The task was to find the biaxial strain in the (0001) plane at which the minimum direct gap of GeC (wurtzite) reached 2.6 eV, within 0.1 eV. This was determined with AM05 calculations in ABINIT 10.8.3. The crystal structures had been relaxed with PBEsol beforehand. The available runs covered -1, 0, +1 and +2 %, and nothing in between or beyond.

The starting point was 0 %. The result was 2.9 eV. Too high. A further run at +1 % was made to establish the direction and returned 2.6 eV. That value lay within the tolerance, and the search was closed.